For AlGa3O6 (Cm), the question is at which share of Ga replaced by In the lattice parameter b reaches 3.086 Å, within 0.002 Å. Calculations with r2SCAN+D4 in the unnamed code answer it one run at a time. Only the following settings can be computed: 0, 33.3, 66.7 and 100 %.

At 33.3 %, the starting point, the result is 3.083 Å.

Since the result lies below the target and one run says nothing about the trend, a second run follows at 66.7 %. The result is 3.087 Å. This result is within the tolerance, which brings the search to an end.